Choosing the strain along [0001] under uniaxial stress that gives AlGa6As5P2 (R3m) a target volume per atom

Here is a search problem. For AlGa6As5P2 (R3m), at which strain along [0001] under uniaxial stress does the volume per atom come to 22.194 Å³ within 0.030 Å³? The runs use r2SCAN in VASP. Only the settings -2, -1, 0, +1 and +2 % are open to us, so we work with these.

At +2 %, the first calculation gives 22.321 Å³. The current value is too high, and stretching a crystal usually gives it more volume. Both together point to 0 % as the next setting. Running it gives 22.029 Å³.

A linear estimate from the last two runs puts the target at roughly +1.1 %. The nearest setting we can use is +1 %, which gives 22.173 Å³. The result falls within the tolerance, so the search is finished after three runs.